Dependence of the electronic permittivity of Rb2S (antifluorite) on the pressure and search for a target value

The question addressed here is which pressure yields an electronic permittivity of 3.455 for Rb2S (antifluorite), within 0.020. It is answered by LDA calculations in VASP 6.6.1. The set of settings for which runs are possible is limited to 0, 2, 4, 6 and 8 GPa.

The search is started at 0 GPa, which yields 3.382. A value that was too low was obtained at the extreme setting used first, so that only one side of the range was left to be searched. The calculation with 2 GPa gave 3.460.

This is within the tolerance of the target, 3.455, and the search was ended after two runs. The setting that would give exactly 3.455 is estimated by interpolation to be about 1.87 GPa.